At what pressure does the lattice parameter a of SiBi12O20 (I23) reach 10.015 Å, to within 0.030 Å? We answer this with calculations using PBEsol in VASP. The choice is restricted to 0, 3, 6 and 9 GPa, since these are the only settings at which a run can be made.

The search opens with a run at 0 GPa, which gives 10.065 Å. So far the value is too high. Physics gives a clear hint here: pressure usually shortens the lattice parameters. Following that hint, we move to 3 GPa and obtain 9.928 Å. Here the search cannot succeed. The target of 10.015 Å falls between the results for the adjacent settings 0 GPa and 3 GPa, and neither is within the tolerance. The nearer result belongs to 0 GPa and is 10.065 Å. A straight-line estimate puts the target at about 1.1 GPa.